## Selection from crystals that contain aluminium on the basis of effective hole mass

Which of 11 crystals that contain aluminium has an effective hole mass of 1.06 mₑ, within 0.03 mₑ? Candidates are calculated one by one, using revTPSS in VASP.

For each candidate, the band gap from previous calculations is tabulated below.

| candidate | band gap (eV) |
|---|---|
| AlGaIn2P4 (I-4) | 1.57 |
| BaHfAl2O6 (I-42m) | 3.38 |
| Al3InSbAsP2 (Pm) | 0.78 |
| YAlGaN3 (Imm2) | 1.45 |
| LaScAl2O6 (Imm2) | 3.73 |
| Al3B2As3P2 (Imm2) | 0.48 |
| Al2InAsP2 (I-4m2) | 1.51 |
| AlGa4As5 (I-4) | 0.96 |
| InAlN2 (R3m) | 0.35 |
| GaAlAs2 (R3m) | 1.16 |
| GaAlSb2 (R3m) | 0.59 |

Past results for crystals that contain aluminium suggest that a larger band gap mostly means a larger effective hole mass, and this is used to guide the search. We began with GaAlAs2, which gives 0.17 mₑ. Next comes LaScAl2O6, chosen for its larger band gap of 3.73 eV because the last result was too low, and it yields 1.06 mₑ. That matches the target of 1.06 mₑ, so this is the crystal being looked for.